The goal is a shear modulus of 20 GPa, within 4 GPa, among 9 crystals that contain indium. We calculate candidates one by one with PBEsol in the unnamed code.

The table below lists the formation energy of each candidate from earlier calculations.

| candidate | formation energy (eV/atom) |
|---|---|
| GaInTe2 (I4/mcm) | -0.267 |
| InCuSe2 (Ima2) | -0.380 |
| ZnInAsSe (R3m) | -0.385 |
| Sc2AlGa4InO12 (P1) | -2.393 |
| InBi (zinc blende) | 0.054 |
| In2Rh (I4/mcm) | -0.347 |
| YSc3InN5 (Imm2) | -1.527 |
| Al2InN3 (P-3m1) | -0.722 |
| In2CuPSe2 (I-4m2) | -0.336 |

We choose candidates using a trend from earlier results for crystals that contain indium: where the formation energy is higher, the shear modulus is mostly lower. We begin with In2CuPSe2 and obtain a shear modulus of 25 GPa. We need a lower result, so we take GaInTe2, with a higher formation energy of -0.267 eV/atom. The calculation gives 18 GPa. So this crystal is the one we look for, found after two runs.